At what biaxial strain in the (001) plane does the phonon-limited electron mobility at 300 K of Mg2Si (antifluorite) come to 570.7 cm²/(V s), within 6.0 cm²/(V s)? To answer this, we carried out PBEsol calculations with Quantum ESPRESSO. Mobilities combine HSE06 bands (VASP) with GGA electron–phonon couplings (Quantum ESPRESSO). Only the settings -2.4, -1.6, -0.8 and 0 % are accessible in these calculations.

The first run, at 0 %, gives 527.5 cm²/(V s).

Because the first run was made at an extreme setting and its value came out too low, the search can move in one direction only. With -1.6 %, the result is 615.8 cm²/(V s).

The linear estimate based on the last two runs is about -0.78 %. At -0.8 %, the nearest setting available, the result is 567.0 cm²/(V s).

That result lies within the tolerance, so the search stops after three runs.